The aim was to find the biaxial strain in the (0001) plane at which TaS2 (R3m) has a mean nearest-neighbour distance of 2.4727 Å, to within 0.0020 Å, using r2SCAN+D3(BJ) calculations in the unnamed plane-wave code. The available runs are restricted to -2, -1, 0, +1 and +2 %, and intermediate settings were not computed.

Starting at 0 %, we obtain 2.4655 Å. The value so far is too low, and since stretching a crystal usually moves its atoms apart, the next run moved to +1 %, which gave 2.4741 Å. The result falls within the tolerance, so no further runs are needed. In total the search took two runs.